This page records a search among 14 crystals that contain selenium for a formation energy of −0.2994 eV/atom, with a tolerance of 0.0500 eV/atom. Each candidate is calculated in turn with PBE+D3(BJ) in GPAW. The following table lists the candidates together with their mean atomic mass, known beforehand.

| candidate | mean atomic mass (u) |
|---|---|
| TaReW2Se8 (Pmm2) | 113.9 |
| TaSnSe2S2 (P3m1) | 87.0 |
| Mo4Te3Se3S2 (Pm) | 89.0 |
| GaIn3Se3S (Cm) | 85.4 |
| Pt2TeSeS2 (Pm) | 110.1 |
| In3Sb3Te5Se4 (Cm) | 110.9 |
| Zr2TeSe2S (P3m1) | 83.3 |
| HgSnSe2 (P-6m2) | 119.3 |
| Hf3VSe4S4 (P-3m1) | 85.9 |
| LiInSe2 (P3m1) | 69.9 |
| TaReSe4 (P-6m2) | 113.8 |
| ZrVSe3S (P3m1) | 68.5 |
| Ti3SeS5 (P3m1) | 42.5 |
| BiSe (rock salt) | 144.0 |

For crystals that contain selenium, previous results suggest that the formation energy is usually higher when the mean atomic mass is higher. This steers the search.

For HgSnSe2, the first candidate, the calculated formation energy is −0.1038 eV/atom. Too high, then, so we look for a lower mean atomic mass and pick Pt2TeSeS2 (110.1 u). The result is −0.3067 eV/atom. This is the crystal we were looking for, so the search ends here.